## Screening crystals that contain tin by Debye temperature

Here is the search for a Debye temperature of 180.42 K, within 20.00 K, among 14 crystals that contain tin. The Debye temperature was calculated for one candidate at a time, with MACE-MPA-0 in MACE.

Here are the candidates with their mean atomic mass, which we already know:

| candidate | structure | mean atomic mass (u) |
|---|---|---|
| Ge2SnPb | Pmm2 | 118 |
| Cu2AuPdSn2 | P4/nmm | 111 |
| SnSiO4 | Cmmm | 35 |
| Sc2TiSnO7 | Cm | 33 |
| LuAuSn | half-Heusler | 164 |
| SiGe2SnO8 | P2/m | 35 |
| Zr3GeSn2 | Cm | 97 |
| SiSn5C6 | P31m | 58 |
| Na2SnO3 | Cmcm | 35 |
| Ni4Ag2Au3Sn3 | P-3m1 | 116 |
| SiSnC2 | P-4m2 | 43 |
| Mn2AlGaSn2 | P4mm | 74 |
| SnSe | rock salt | 99 |
| Nb3SnPb2O9 | P4/mmm | 64 |

Earlier results for crystals that contain tin show that those with a higher mean atomic mass mostly have a lower Debye temperature, and I used that to guide the choice.

The first candidate was Ge2SnPb, with a Debye temperature of 128.12 K. With the result too low, I turned to Cu2AuPdSn2, which has a lower mean atomic mass (111 u), and obtained 191.52 K. So the answer is Cu2AuPdSn2, at 191.52 K, found in two runs.